## A search of crystals that contain scandium for a prescribed shear modulus

Among 12 crystals that contain scandium, we seek a crystal whose shear modulus equals 125.16 GPa to within 3.00 GPa. Candidates are calculated one after the other with PET-OMAD-S, using UPET 0.3.1.

For each candidate, the table below gives the mean nearest-neighbour distance obtained in previous calculations.

```
candidate	mean nearest-neighbour distance (Å)
Sc5InN6 (P2/m)	2.22
YSc2In3N6 (P3m1)	2.30
Sc2NbVSi4 (Pm)	2.50
ScVSiGe (Pmc2_1)	2.51
Sc4Cu2AsPSe4 (C222)	2.48
ScVSi2 (Pmn2_1)	2.47
Sc6AlB2Sb (P4/mmm)	2.48
YSc3InN5 (R3m)	2.27
Y2ScInN4 (P4mm)	2.27
Sc5In2N7 (Immm)	2.23
ScAlGa2N4 (Pm)	1.93
ScAl2InN4 (P2/m)	2.11
```

In earlier results for crystals that contain scandium, the mean nearest-neighbour distance and the shear modulus mostly move in opposite directions, a larger mean nearest-neighbour distance corresponding to a lower shear modulus. This trend directs the search.

Starting with ScVSi2, one obtains 84.43 GPa.

This is too low, so a crystal with a smaller mean nearest-neighbour distance is taken next: YSc3InN5, with a mean nearest-neighbour distance of 2.27 Å. It gives 122.82 GPa.

The crystal thus meets the target of 125.16 GPa, and no further candidate is examined.